For a set of 10 crystals that contain barium, the task is to find one with a mean nearest-neighbour distance of 2.213 Å, within 0.020 Å. Candidates are calculated one by one with revPBE in SIESTA.

The following table gives the known mean atomic mass of each candidate.

| candidate | mean atomic mass (u) |
|---|---|
| Ba2SrTi3O9 (P4mm) | 43 |
| BaIn4Si3 (P4/mmm) | 85 |
| Ba2ZrTiO6 (P4/mmm) | 51 |
| Ba2ZrSnO6 (P4/mmm) | 58 |
| BaRu2P2 (I4/mmm) | 80 |
| Ba2CdGeO5 (Pmm2) | 60 |
| BaTiO3 (R3m) | 47 |
| BaSrTi2O6 (R3m) | 42 |
| Ba2NbRuO6 (Fm-3m) | 56 |
| BaSnO3 (cubic perovskite) | 61 |

The next candidate was chosen using a trend from earlier results for crystals that contain barium: a higher mean atomic mass mostly goes with a larger mean nearest-neighbour distance.

Starting with BaTiO3, the calculated mean nearest-neighbour distance is 2.056 Å. The value lies below the target. The next candidate, Ba2NbRuO6, has a higher mean atomic mass of 56 u and gives 2.204 Å. The result matches the target of 2.213 Å within the tolerance, so this crystal is the one sought.